A shear modulus of 32.9 GPa, within 0.8 GPa, was sought among 10 crystals of space group Pm that contain phosphorus by calculating one candidate at a time with PET-MAD-S 1.6 in UPET. The candidates are listed below together with their formation energy, as determined in earlier calculations.

| candidate | formation energy (eV/atom) |
|---|---|
| AlGa7Sb2As5P | -0.391 |
| Al12Sb2As9P | -0.543 |
| In2AsP | -0.375 |
| Al3GaSb2AsP | -0.389 |
| Al2Ga3In2BP8 | -0.413 |
| Cu4BiP3S4 | -0.254 |
| AlGaInAs2P | -0.481 |
| AlGaPN | -0.562 |
| Al2In2As3P | -0.500 |
| NaLaZn3CdP4 | -0.699 |

In the search, use was made of the tendency, seen in earlier results for crystals of space group Pm that contain phosphorus, of a higher formation energy to go mostly with a lower shear modulus.

The first candidate is Al2Ga3In2BP8, whose shear modulus was calculated as 48.3 GPa.

As the value exceeded the target, Cu4BiP3S4, whose formation energy is higher at -0.254 eV/atom, was calculated next and gave 28.3 GPa.

This result is too low, so a candidate with a lower formation energy was taken next: In2AsP, with a formation energy of -0.375 eV/atom. It gave 26.8 GPa.

For In2AsP, the value departed from the target, showing that the formation energy is not all that matters. The search went on. As the value fell short of the target, AlGa7Sb2As5P, whose formation energy is lower at -0.391 eV/atom, was calculated next and gave 38.1 GPa.

Too high a result led to the choice of a crystal with a higher formation energy, namely Al3GaSb2AsP (-0.389 eV/atom), which yielded 33.4 GPa.

This crystal was therefore identified as the one sought, after five runs.